The goal is to find the pressure at which the Young's modulus for MgTiO3 (R-3) comes to 232.0 GPa, within 1.0 GPa. I ran PET-OMAD-S calculations in UPET at several settings. Keep in mind that runs are only possible at 0, 2.5, 5 and 7.5 GPa, so the answer has to be one of those settings.

First run: 0 GPa, giving 223.2 GPa.
That first value was too low, and because it came from the setting at the edge of the range, there's just one direction left to try. 2.5 GPa came next and gave 231.3 GPa.
That's within the tolerance, so the search is done.